At what biaxial strain in the (001) plane does the density of ZnCdTeSe (Pmm2) come to 5.66 g/cm³? A result within 0.01 g/cm³ is accepted, and each run is made with PBEsol in Quantum ESPRESSO. It is assumed that runs are possible at 0, +1, +2 and +3 % and at no other settings.

A first run is made at 0 %, and a value of 5.70 g/cm³ is obtained.

It is known that stretching a crystal usually lowers its density. With the current value too high, the setting is therefore moved to +1 %, and 5.66 g/cm³ is obtained.

The target of 5.66 g/cm³ is thus met within the tolerance, and the search is complete after two runs.